# Identifying, among crystals that contain niobium, a crystal with the required heat capacity at 300 K

The question is which of 8 crystals that contain niobium has a heat capacity at 300 K of 23.5 J/(K·mol of atoms), to within 0.2 J/(K·mol of atoms). The heat capacity at 300 K is calculated for one candidate at a time with VASP at the PBEsol level. From earlier work, the mean nearest-neighbour distance is available for each of the candidates, and is collected in the following table.

| candidate | structure | mean nearest-neighbour distance (Å) |
|---|---|---|
| NbWMo2 | Heusler | 2.74 |
| LiNbO3 | R3c | 1.92 |
| NbAsP | Cm | 2.51 |
| NbAs | WC type | 2.62 |
| Ti2NbB6 | R-3m | 1.96 |
| NbZn3 | Cu3Au type | 2.74 |
| NbFeAs | half-Heusler | 2.44 |
| NbCu3Te4 | P-43m | 2.59 |

For crystals that contain niobium, previous results indicate that the heat capacity at 300 K tends to be higher when the mean nearest-neighbour distance is larger. This tendency informs which candidate is tried.

The calculation for NbFeAs, the first candidate, yields 22.6 J/(K·mol of atoms).

This is too low, so a crystal with a larger mean nearest-neighbour distance is taken next: NbAsP, whose mean nearest-neighbour distance is 2.51 Å. It gives 22.4 J/(K·mol of atoms).

The result for NbAsP has moved away from the target, contrary to the rule of thumb, so the mean nearest-neighbour distance is evidently not all that matters. The search continues nonetheless. Being too low, the result points towards a larger mean nearest-neighbour distance. The choice falls on NbAs (2.62 Å), which gives 23.2 J/(K·mol of atoms).

As the result falls short of the target, the next candidate should have a larger mean nearest-neighbour distance. NbWMo2, with 2.74 Å, yields 23.6 J/(K·mol of atoms).

This is the crystal that was looked for, and no further candidates need be examined.